Biaxial strain in the (001) plane as a route to a target volume per atom in Sc2GeTe2Se2 (I-4m2)

At which biaxial strain in the (001) plane does the volume per atom of Sc2GeTe2Se2 (I-4m2) reach 26.517 Å³, within 0.070 Å³? Calculations with PET-OMat-S in UPET 0.3.1 answer this. Runs could be performed at -1.6, -0.8, 0, +0.8 and +1.6 % and at no other settings.

A first calculation at 0 % gives 26.898 Å³.

The value so far was too high. Since stretching a crystal usually gives it more volume, the next run moved to −1.6 %, which gave 26.172 Å³.

By a linear estimate from the last two runs, the target lies at about −0.84 %. At −0.8 %, the nearest setting available, the value is 26.535 Å³.

The result falls within the tolerance, which concluded the search.